At which strain along [0001] under uniaxial stress does the volume per atom of TiCo6SiGe5 (P-6m2) reach 12.87 Å³, within 0.01 Å³? SevenNet-l3i5 calculations in SevenNet 0.13.0 answer this. Runs can be done only at -2, -1, 0, +1 and +2 %.

We start at 0 % and obtain 12.77 Å³.

So far the result is too low, and stretching a crystal usually gives it more volume. The search therefore moves to +2 % and obtains 12.87 Å³. That meets the target 12.87 Å³ within the tolerance. Search complete after two runs.